For Ti4CN3 (Cmmm), I want to know at which biaxial strain in the (100) plane the mean nearest-neighbour distance equals 2.115 Å to within 0.002 Å. I run VASP with PBE at a series of settings to find out. I can only run calculations at the following settings: -1, -0.5, 0, +0.5 and +1 %.

My first calculation was at -0.5 %. The result is 2.119 Å.

The value so far was too high. Since stretching a crystal usually moves its atoms apart, I moved to -1 %, on the side this points to, and obtained 2.110 Å. The results for -1 % and -0.5 %, two neighbouring settings, bracket the target of 2.115 Å, but both are outside the tolerance, so the search ends without a match. My closest result is 2.119 Å, for -0.5 %. A straight line between the two results meets the target at about -0.72 %.